Calculations with MACE-MPA-0 in MACE are made for one candidate at a time to find which of 8 crystals that contain sulfur has a mean nearest-neighbour distance of 2.05 Å to within 0.02 Å. The known mean atomic mass of each candidate is listed below.

| candidate | structure | mean atomic mass (u) |
|---|---|---|
| SnPb2Se2S | I4mm | 121 |
| Zn3SeS2 | Imm2 | 57 |
| MgCu2SiSe3S | Cm | 56 |
| NdTiSO2 | P4/mmm | 51 |
| MgZn3S4 | P-43m | 44 |
| GaCuBS4 | I-4 | 39 |
| Hg2PbS3 | P-3m1 | 117 |
| Zn2Cu4SiGeS8 | C2 | 46 |

In earlier results for crystals that contain sulfur, mean atomic masses and mean nearest-neighbour distances mostly moved in the same direction: a higher mean atomic mass, a larger mean nearest-neighbour distance. This trend guides the selection here.

The search begins with MgCu2SiSe3S, for which the result is 2.30 Å. Above target. The next candidate, GaCuBS4, has a lower mean atomic mass of 39 u and returns 2.05 Å. The value agrees with 2.05 Å within tolerance, which identifies this crystal as the one being searched for.